Locating a target density of states near the Fermi level among crystals of space group P4/nmm that contain selenium

Among 8 crystals of space group P4/nmm that contain selenium, one with a density of states near the Fermi level of 1.053 states/eV per atom, within 0.020 states/eV per atom, is sought. The density of states near the Fermi level is calculated for one candidate after another with PBE+D3(BJ) in VASP. The volume per atom of each candidate is known from earlier calculations and is listed below.

| candidate | volume per atom (Å³) |
|---|---|
| W2Se | 17.2 |
| Ta2Se | 18.2 |
| CuSe | 18.0 |
| Sb2Se | 25.4 |
| Fe2TeSe | 18.8 |
| NiSe | 16.7 |
| WSe3 | 32.9 |
| CoSe | 16.9 |

Earlier results for crystals of space group P4/nmm that contain selenium indicate that a larger volume per atom mostly comes with a lower density of states near the Fermi level, and the candidates are chosen with this in mind.

The first candidate is Fe2TeSe, for which a density of states near the Fermi level of 0.707 states/eV per atom is obtained.

This is too low, so a crystal with a smaller volume per atom is taken next: NiSe, with 16.7 Å³. It gives 1.056 states/eV per atom.

The target value of 1.053 states/eV per atom is reached with this crystal, after two runs in total.